Search among crystals of the Cu3Au type that contain aluminium by bulk modulus

Among 11 crystals of the Cu3Au type that contain aluminium, the aim is a bulk modulus of 105 GPa within 6 GPa. Candidates are calculated one after another with PBEsol in VASP. The table below lists the formation energy of each candidate, taken from earlier calculations.

```
candidate  formation energy (eV/atom)
TiAl3                           -0.38
LiAl3                           -0.10
Al3Rh                           -0.49
Al3Co                           -0.22
Al3Cu                           -0.04
Al3Pb                            0.27
AlFe3                           -0.18
AlCo3                           -0.18
Al3Ir                           -0.48
Zr3Al                           -0.32
AlPt3                           -0.71
```

In earlier results for crystals of the Cu3Au type that contain aluminium, those with a higher formation energy were mostly the ones with a lower bulk modulus. This is used to pick the next candidate.

The search begins with TiAl3, which gives 112 GPa. With the value above the target, Zr3Al is tried next for its higher formation energy of -0.32 eV/atom. The result is 106 GPa. The target of 105 GPa is met within the tolerance by this crystal, and no further candidates are needed.